### Locating the share of Hf replaced by Zr at which HfO2 (P2_1/c) reached the desired density

The search concerned HfO2 (P2_1/c): at which share of Hf replaced by Zr would its density be 9.2 g/cm³, within 0.2 g/cm³? It was carried out with MACE-MPA-0 in MACE. Only the settings 0, 25, 50, 75 and 100 % were open to calculation.

The first run, at 75 %, gave 6.6 g/cm³. The value was too low. Since one run alone did not indicate the direction, a second one followed at 100 %, giving 5.5 g/cm³. A straight line through the two most recent runs met the target at roughly 16 %. Since 25 % was the nearest available setting, it was taken next. It gave 8.8 g/cm³. The value had moved the right way but not far enough. The next run was made further along, at 0 %, and gave 9.9 g/cm³. No setting met the tolerance. The target of 9.2 g/cm³ fell between the results for the adjacent settings 0 % and 25 %, of which 25 % came closer with 8.8 g/cm³. Linear interpolation placed the target at about 16 %.

The runs described above are listed in the table below in the order in which they were carried out.

| share replaced (%) | density (g/cm³) |
|---|---|
| 75 | 6.6 |
| 100 | 5.5 |
| 25 | 8.8 |
| 0 | 9.9 |